At which pressure does the band gap of CdTe (zinc blende) reach 0.74 eV, within 0.01 eV? To answer this, we ran PBEsol calculations in GPAW. The available runs cover 0, 1, 2 and 4 GPa, and nothing in between or beyond.

The search begins at 4 GPa, with a result of 0.91 eV.

An extreme setting was tried first. The value there is too high. Only one direction is left open. Setting 1 GPa is run next. It yields 0.74 eV. That is within the tolerance, so the search stops here.